## Screening single layers for a given effective hole mass

This section searches 11 single layers for an effective hole mass of 0.16 mₑ, with a tolerance of 0.03 mₑ. The effective hole mass of each candidate is computed in turn with VASP 6.6.1 at the LDA level. From earlier calculations, the minimum direct gap of each candidate is known. The values are given in the following table.

```
candidate  minimum direct gap (eV)
WMoSeS3                       1.85
In2TeSe                       1.08
BN                            4.60
ZnCd3I8                       2.19
ZnCd3Cl8                      4.03
ZnCd3Br8                      3.32
SnO2                          3.45
SnBi2Te4                      0.86
PtSnSe4                       1.24
Zr3TeSeS4                     1.03
TiPbBr6                       1.41
```

Earlier results for single layers show that those with a larger minimum direct gap mostly have a larger effective hole mass. This was used to guide the choice.

1. For the first candidate, BN, the result is 0.62 mₑ.
2. Too high a value calls for a smaller minimum direct gap. The next candidate, SnO2 with 3.45 eV, gives 3.40 mₑ.
3. Contrary to the rule of thumb, SnO2 gives a value further from the target, so minimum direct gap is not the only factor. Because the result is too high, Zr3TeSeS4 is calculated next, as its minimum direct gap of 1.03 eV is smaller. It gives 0.21 mₑ.
4. The value exceeds the target. Next is SnBi2Te4, whose minimum direct gap is smaller, at 0.86 eV. The result is 0.18 mₑ.

This is the crystal being searched for, and the search ends after four runs.